The task is to find which of 9 crystals of space group Pm-3m that contain tin has a heat capacity at 300 K of 24.0 J/(K·mol of atoms), within 0.1 J/(K·mol of atoms). The heat capacity at 300 K is calculated for one candidate at a time with PET-OMAD-S in UPET.

Earlier calculations give the volume per atom of each candidate, listed in the table below.

```
candidate	volume per atom (Å³)
Mg8Si3Sn	22.1
Sn3PbTe4	31.7
Sc3SnB	19.5
Sr3SnO	26.4
Mg8Ge3Sn	22.4
Mg8GeSn3	24.5
Sc3SnC	18.0
Mg8SiSn3	24.4
Y3SnC	22.6
```

Among crystals of space group Pm-3m that contain tin, a larger volume per atom has mostly gone with a higher heat capacity at 300 K in earlier results, and the search uses this to choose the next candidate.

First up is Mg8SiSn3, with a result of 23.8 J/(K·mol of atoms). That is too low, so the next candidate has a larger volume per atom: Sr3SnO, with 26.4 Å³. It gives 24.4 J/(K·mol of atoms). Drawing a straight line through the last two results, we expect the target near a volume per atom of 25.1 Å³. The closest remaining candidate is Mg8GeSn3 at 24.5 Å³, which gives 24.0 J/(K·mol of atoms). This crystal therefore meets the target of 24.0 J/(K·mol of atoms), and the search is complete after three runs.